# Finding a crystal with a wanted band gap among crystals that contain lead

Among 14 crystals that contain lead, I looked for one with a band gap of 0.720 eV, within 0.090 eV, calculating the band gap with PBEsol in PySCF 2.15.1 for one candidate at a time. Before these calculations, the structures were relaxed with PBE.

Below is the mean atomic mass of every candidate, which did not need to be calculated:

```json
[
  {"candidate": "Zr2SnPbO6", "structure": "P4/mmm", "mean atomic mass (u)": 60},
  {"candidate": "PbTe", "structure": "rock salt", "mean atomic mass (u)": 167},
  {"candidate": "CdPbTe2", "structure": "Pmn2_1", "mean atomic mass (u)": 144},
  {"candidate": "HfPbO3", "structure": "cubic perovskite", "mean atomic mass (u)": 87},
  {"candidate": "PbS", "structure": "rock salt", "mean atomic mass (u)": 120},
  {"candidate": "ZnPbSe2", "structure": "P3m1", "mean atomic mass (u)": 108},
  {"candidate": "Pb4Te2SeS", "structure": "Pmm2", "mean atomic mass (u)": 149},
  {"candidate": "Si9Pb", "structure": "I-4", "mean atomic mass (u)": 46},
  {"candidate": "Pb2SeS", "structure": "R3m", "mean atomic mass (u)": 131},
  {"candidate": "CsPbI3", "structure": "cubic perovskite", "mean atomic mass (u)": 144},
  {"candidate": "Pb3SeS2", "structure": "P-3m1", "mean atomic mass (u)": 127},
  {"candidate": "GdHgPb", "structure": "P6_3/mmc", "mean atomic mass (u)": 188},
  {"candidate": "HfTiPb2O6", "structure": "R3m", "mean atomic mass (u)": 74},
  {"candidate": "ZrTiPb2O6", "structure": "P4/mmm", "mean atomic mass (u)": 65}
]
```

To choose the next candidate, I relied on earlier results for crystals that contain lead: those with a higher mean atomic mass mostly show a smaller band gap.

Starting with HfPbO3, I obtained a band gap of 2.360 eV.

The result being too high, the next candidate was PbTe, which has a higher mean atomic mass (167 u). It gave 0.713 eV.

This is the crystal sought. The search took two runs in total.